Task: find, among 10 films with (111) faces, a crystal whose ionisation energy is 4.9 eV (tolerance 0.1 eV). Method: PBEsol, program: SIESTA 5.4.2, one candidate per run.

Previous calculations provide the band gap of all candidates. They are collected in the following table.

| candidate | crystal structure | film | band gap (eV) |
|---|---|---|---|
| Na3LiO2(111) | – | 13 Å, Li at the surface | 2.134 |
| Rb2SnCl6(111) | Fm-3m | 5.8 Å | 2.557 |
| Cs2TeCl6(111) | Fm-3m | 18.1 Å | 2.461 |
| Si4F(111) | – | 13 Å, H-capped, F at the surface | 0.738 |
| Ge(111) | diamond | 16.4 Å, H-capped | 0.287 |
| CaF2(111) | fluorite | 9.4 Å | 7.149 |
| Cs2TiCl6(111) | Fm-3m | 5.9 Å | 2.340 |
| Si4H(111) | – | 13 Å, H-capped, H at the surface | 0.895 |
| Si(111) | diamond | 6.3 Å, H-capped | 1.345 |
| Na3AgO2(111) | – | 13 Å, Ag at the surface | 0.208 |

In earlier results for films with (111) faces, the band gap and the ionisation energy mostly rise together: a larger band gap, a higher ionisation energy. This trend guides the search among the candidates.

We start with Si4H(111). The result is 4.7 eV. Too low, so a larger band gap is chosen: Si(111), at 1.345 eV. Result: 4.9 eV. This is the crystal that was looked for. The search took two runs.